The uniaxial strain along z is sought at which the minimum direct gap of BeSe (zinc blende) comes to 4.24 eV, within 0.02 eV. The minimum direct gap is calculated with LDA in the unnamed plane-wave code. Only the settings -3, -2.5, -2, -1.5, -1, -0.5, 0, +0.5, +1, +1.5, +2, +2.5 and +3 % are available for calculation.

The first run is at 0 % and gives 4.43 eV.

The result exceeds the target. To find the direction, a second run is made at +3 %, giving 4.15 eV.

Estimate (straight line, last two runs): +2.04 %. Available setting closest to it: +2 %, with 4.25 eV.

This is close enough to the target, and the search ends here after three runs.